### Searching crystals that contain gold for a chosen mean nearest-neighbour distance

Using HSE06 in VASP 6.6.1, we calculate the mean nearest-neighbour distance of 11 crystals that contain gold one at a time until one reaches 2.331 Å, within 0.030 Å.

For every candidate, the mean atomic mass is known in advance and is given in the following table.

| candidate | mean atomic mass (u) |
|---|---|
| Ba2AuAs (Heusler) | 136.6 |
| MgAuSb (half-Heusler) | 114.3 |
| AgAu2PSe4 (I-42m) | 106.1 |
| AlAuSeS (I2_12_12_1) | 83.7 |
| GaAuTe2 (I-42d) | 130.5 |
| LaAlAu2O4 (C2/m) | 78.0 |
| AuSn (CsCl type) | 157.8 |
| LaAuSe2 (Pnnm) | 123.5 |
| CdAgAuSiSe4 (I-4) | 95.2 |
| GaAuS2 (R-3m) | 82.7 |
| ScAuTe2 (R-3m) | 124.3 |

Earlier results for crystals that contain gold show that those with a higher mean atomic mass mostly have a larger mean nearest-neighbour distance. This trend guides the choice among the candidates. Starting with Ba2AuAs, we obtain a mean nearest-neighbour distance of 3.460 Å. This is too high, so a crystal with a lower mean atomic mass is chosen next: LaAlAu2O4, with a mean atomic mass of 78.0 u. It gives 1.997 Å. The last two results, joined by a straight line, point to a mean atomic mass of about 91.4 u. We take CdAgAuSiSe4, whose mean atomic mass of 95.2 u is closest, and obtain 2.426 Å. Drawing a straight line through the two most recent results, the target corresponds to a mean atomic mass of roughly 91.4 u. Of the candidates left, AlAuSeS (83.7 u) is nearest, and its result is 2.360 Å. This crystal is therefore the one being looked for, and the search stops.